How to find the biaxial strain in the (001) plane that gives CuO (P4_2/mmc) a wanted Fermi velocity

At which biaxial strain in the (001) plane does the Fermi velocity of CuO (P4_2/mmc) reach 2.952 ×10⁵ m/s, within 0.005 ×10⁵ m/s? We answer this with calculations using PBE in Quantum ESPRESSO 7.5. Runs are available at -1.5, 0, +1.5 and +3 % and at no other settings.

Starting at 0 %, the calculation returns 2.984 ×10⁵ m/s. We are above the target, so we need a second point to see the trend. At −1.5 % we get 2.953 ×10⁵ m/s. This lies within the tolerance, so we are done.